This page records a search for the strain along [0001] under uniaxial stress that gives Al2GaAs2P (P3m1) a band gap of 2.017 eV, within 0.004 eV. All runs were made with HSE06@PBE in GPAW. Prior to these calculations, the structures were relaxed with PBE. Runs may be carried out at -1.5, -0.75, 0, +0.75 and +1.5 %, and at no other settings.

First, 0 % is tried. This gives 1.999 eV.

This is too low, and with one run it is not yet known which way to go. A second run is made at -0.75 %, giving 2.017 eV.

The result lies close enough to the target, and no further runs are needed. In total, two runs were made.